One of 15 crystals of space group Pnnm is wanted whose band gap on the k-point mesh is 1.34 eV within 0.10 eV. The band gap on the k-point mesh comes from r2SCAN runs in VASP 6.6.1, one crystal per run. Geometries come from an earlier relaxation with PBE+U. Gaps under 0.1 eV are given as zero. Already available for every candidate is its mean atomic mass:

| candidate | mean atomic mass (u) |
|---|---|
| Rb2Co6O7 | 42.4 |
| MnCr2Ge2O6 | 36.4 |
| MgNi2B2O6 | 23.6 |
| K3ScCo2O6 | 31.3 |
| Mn2FeB2O6 | 25.8 |
| CoHg2F6 | 63.8 |
| Mn3O4F2 | 29.6 |
| MnNi2B2O6 | 26.4 |
| Li4MnB2O6 | 15.4 |
| Fe2Co3O6 | 35.0 |
| Rb2Fe6O7 | 41.2 |
| K3VB2O6 | 23.8 |
| K2Co6O7 | 36.3 |
| Cs2Ni6O7 | 48.7 |
| K3YNi2O6 | 35.0 |

Guide for the choice: in earlier results for crystals of space group Pnnm, the band gap on the k-point mesh was mostly smaller where the mean atomic mass was higher. First run: Rb2Fe6O7, giving 0.63 eV. Too low, so next comes a crystal with a lower mean atomic mass: K3ScCo2O6, at 31.3 u. It gives 1.37 eV. This is the crystal that was looked for. Total: two runs.